# Finding the strain along [100] under uniaxial stress that gives TiTaPb2O6 (P4/mmm) a wanted density

At which strain along [100] under uniaxial stress does the density of TiTaPb2O6 (P4/mmm) reach 9.656 g/cm³, within 0.005 g/cm³? We answer this with PBEsol calculations in VASP. The choice is limited to -1, -0.5, 0, +0.5 and +1 %, the only settings at which runs can be made.

A first run at +1 % gives 9.610 g/cm³. So far the result is too low. We know that stretching a crystal usually lowers its density, so we move to +0.5 % and get 9.634 g/cm³. A linear estimate from the last two runs points to about +0.04 %, so we run at 0 %, the closest setting, and get 9.659 g/cm³. That is close enough to the target of 9.656 g/cm³, and we are done after three runs.

The table below lists all runs described above, in the order in which they were made.

\begin{tabular}{lr}
\hline
strain (\%) & density (g/cm³) \\
\hline
1 & 9.610 \\
0.5 & 9.634 \\
0 & 9.659 \\
\hline
\end{tabular}